Among 10 crystals that contain nickel, one with a formation energy of -0.7458 eV/atom, within 0.0300 eV/atom, is sought. The formation energy is obtained with PBE in VASP 6.6.1, one candidate per run.

The following values of the mean nearest-neighbour distance come from earlier calculations on the candidates.

| candidate | structure | mean nearest-neighbour distance (Å) |
|---|---|---|
| Ni3PtSi4 | Pm | 2.323 |
| Sr2NiWO6 | I4/m | 2.086 |
| Ni2Ge | P6_3/mmc | 2.401 |
| ZrHfNi6 | P-6m2 | 2.528 |
| TiNiSi4 | F222 | 2.539 |
| CoNi3Sn4 | R3 | 2.653 |
| TiAl3Ni2 | P-3m1 | 2.558 |
| CdNiO2 | R-3m | 2.197 |
| TlNiO3 | R3c | 2.009 |
| Fe4NiPd2Pt | C2/m | 2.619 |

Among crystals that contain nickel, a larger mean nearest-neighbour distance has mostly gone with a higher formation energy in earlier results. The choice of candidates follows this trend.

The search starts with Fe4NiPd2Pt, which gives -0.0954 eV/atom. The value exceeds the target, so the search moves to a smaller mean nearest-neighbour distance. Ni2Ge, at 2.401 Å, gives -0.2790 eV/atom. Above target. Next is CdNiO2, chosen for its smaller mean nearest-neighbour distance (2.197 Å), with the result -0.7526 eV/atom. The result matches the target of -0.7458 eV/atom within the tolerance, so this crystal is the one sought.